**Selecting by change in volume per atom from a set of chlorine-doped crystals**

Calculations with r2SCAN+D4 in the unnamed code, one candidate at a time, are used to find which of 13 chlorine-doped crystals has a change in volume per atom of 1.47 %, within 0.10 %.

Before the search, we gather the distance to the site's neighbours of each candidate from earlier calculations into a table.

| candidate | crystal structure | defect | mean distance to neighbours (Å) |
|---|---|---|---|
| Ga2TeSe | R3m | Cl-doped, −0.5% biaxial strain in the (0001) plane, cell of 28 atoms | 2.611 |
| Ga2CuAsSe2 | I-4m2 | Cl-doped, cell of 30 atoms | 2.623 |
| GaN | zinc blende | Cl-doped, cell of 32 atoms | 2.456 |
| AlGaCu2S4 | I-42m | Cl-doped, cell of 32 atoms | 2.559 |
| SiN2 | Pa-3 | Cl-doped, cell of 48 atoms | 2.089 |
| Li2Se | antifluorite | Cl-doped, cell of 48 atoms | 2.721 |
| P2S7 | P-1 | Cl-doped, cell of 36 atoms | 2.600 |
| Mg2BiAsO6 | Cmcm | Cl-doped, cell of 40 atoms | 2.596 |
| Zn5CdTe3Se3 | P3m1 | Cl-doped, cell of 36 atoms | 2.659 |
| BN | wurtzite | Cl-doped, cell of 72 atoms | 1.846 |
| Sb2TeSe | P3m1 | Cl-doped, cell of 48 atoms | 2.948 |
| MgSe | zinc blende | Cl-doped, cell of 54 atoms | 2.675 |
| GaS | R-3m | Cl-doped, +2.4% biaxial strain in the (0001) plane, cell of 64 atoms | 2.550 |

We can be guided by a trend seen before in chlorine-doped crystals: those with a larger distance to the site's neighbours mostly have a smaller change in volume per atom.

1. Our first choice is Cl-doped Li2Se, which gives -0.02 %.
2. Too low. We therefore choose Cl-doped GaN, whose distance to the site's neighbours is smaller (2.456 Å), and find 5.57 %.
3. The linear estimate from the last two results is a distance to the site's neighbours of about 2.650 Å. We take Cl-doped Zn5CdTe3Se3, whose distance to the site's neighbours of 2.659 Å is nearest, and obtain 1.53 %.

Since this crystal meets the target, the search is finished after three runs.